Task: determine the share of Si replaced by Ge for which the lattice parameter a of Si (Ia-3) equals 6.934 Å to within 0.020 Å, using r2SCAN calculations in GPAW 26.7.0. Restrict the search to 0, 12.5, 50, 87.5 and 100 %, since these are the only settings at which runs can be carried out.

At 0 % the result is 6.655 Å. Since the first run was already at an end of the range and came out too low, all remaining settings lie on one side. 50 % is next and gives 6.805 Å. A straight line through the two latest results meets the target near 93 %, so the next run is at 87.5 %: 6.928 Å. That lies within the tolerance, and the search is complete after three runs.